**On the choice of share of Al replaced by Ga that gives Al2AsP (R3m) a desired volume per atom**

The question here is at which share of Al replaced by Ga the volume per atom of Al2AsP (R3m) reaches 21.35 Å³, within 0.01 Å³, and calculations with r2SCAN+rVV10 in the unnamed code are used to answer it. Runs are possible at no settings other than 0, 25, 50, 75 and 100 %, so the question can be answered only to within the spacing of this set.

A first calculation at 25 % yields 21.50 Å³. The value is above the target, and a single run leaves open which way to go. A further run is therefore made at 75 %, with the result 21.35 Å³. That meets the target. The setting sought is 75 %, with a result of 21.35 Å³, found in two runs.